For YAlGa2N4 (Pm), which biaxial strain in the (001) plane gives an in-plane stress of 2.7 GPa? A result within 0.4 GPa counts. We find out with PBEsol in VASP. Pick from -1.6, -0.8, +0.8 and +1.6 %. Those are the only settings we can run.

At +0.8 %, the first run gives 2.0 GPa. With the value too low, we look to what we know: more stretching needs more tensile stress. This points to +1.6 %, which gives 3.9 GPa. So no setting hits the target. The target, 2.7 GPa, falls between the results for +0.8 % and +1.6 %, two neighbouring settings, but both miss by more than the tolerance. The best we have is +0.8 %, which gives 2.0 GPa. A straight line between the two results would reach the target near +1.09 %.